Target: a Fermi velocity of 5.78 ×10⁵ m/s for AlRu (CsCl type), within 0.02 ×10⁵ m/s. Calculations with PBEsol in VASP search over biaxial strain in the (001) plane. Runs can be made at -3, -1.5, 0, +1.5 and +3 % and at no other settings.

Starting at +3 % gives 5.54 ×10⁵ m/s.

The first run sat at the edge of the settings and fell short. Only one side is left to try. +1.5 % comes next and yields 5.59 ×10⁵ m/s.

A linear estimate from the last two runs puts the target near -4.2 %. The closest setting, -3 %, yields 5.86 ×10⁵ m/s.

The last two runs, joined by a straight line, point to about -1.7 %. -1.5 % is the closest available and gives 5.79 ×10⁵ m/s.

This is within tolerance of the target, 5.78 ×10⁵ m/s, and the search ends after four runs.